# Finding the strain along [110] under uniaxial stress that gives GeSnO2 (P4/nmm) a target band gap

A band gap of 2.22 eV, within 0.01 eV, is targeted for GeSnO2 (P4/nmm) by varying the strain along [110] under uniaxial stress. All runs were made in GPAW with PBE0@PBE. Geometries were taken from a previous relaxation with rev-vdW-DF2. The available settings are limited to 0, +1, +2 and +3 %.

The initial run was done at 0 % and yields 2.17 eV. A result that is too low at the edge of the range leaves only one direction open. Accordingly, +2 % was chosen next, giving 2.29 eV. A linear estimate from the last two runs puts the target at about +0.8 %. The closest setting available, +1 %, was used and gives 2.23 eV. The result is close enough to the target of 2.22 eV, and three runs were needed in total.